Which of these 11 crystals that contain arsenic has an effective hole mass of 0.11 mₑ, within 0.02 mₑ? To find out, I calculate the effective hole mass for one candidate at a time with PBE in GPAW 26.7.0.

For reference, these are the minimum direct gaps of the candidates, known from earlier calculations:

```
candidate          minimum direct gap (eV)
Al4As3F3 (Cm)                         1.88
AlB2AsP2 (I-4m2)                      0.69
Co2SbAsS2 (P2_1)                      0.69
Al5GaInAs7 (Cm)                       1.06
KNaGeAs2 (Ima2)                       0.74
Al4Sb3As (P-43m)                      0.88
Mg2SiSnAs4 (C2)                       0.84
CaMg2BiAs (P3m1)                      0.50
AlGa5As6 (R3)                         0.37
BaMg2AsP (P4mm)                       1.24
Al2GaSb2As (P3m1)                     0.33
```

For crystals that contain arsenic, earlier results suggest that the minimum direct gap and the effective hole mass mostly rise together: a larger minimum direct gap tends to mean a larger effective hole mass. I chose the candidates with this in mind.

The first calculation, for Al5GaInAs7, gave 0.18 mₑ. The result lies above the target. The next candidate was Al4Sb3As, with a smaller minimum direct gap of 0.88 eV, and it gave 0.17 mₑ. Too high, so the search moved to a smaller minimum direct gap. The next candidate, Mg2SiSnAs4 with 0.84 eV, gave 0.18 mₑ. The result for Mg2SiSnAs4 did not follow the rule of thumb and moved away from the target. The minimum direct gap is clearly not the only thing that matters, so I kept going. Since the result is above the target, I moved to a smaller minimum direct gap and took KNaGeAs2 (0.74 eV), which gave 1.41 mₑ. Against the rule of thumb, KNaGeAs2 took the result further from the target. So the minimum direct gap is only part of the picture, and the search continues. Since the result is above the target, I moved to a smaller minimum direct gap and took Al2GaSb2As (0.33 eV), which gave 0.11 mₑ. That matches the target of 0.11 mₑ within the tolerance, so this is the crystal I was looking for. It took five runs to find it.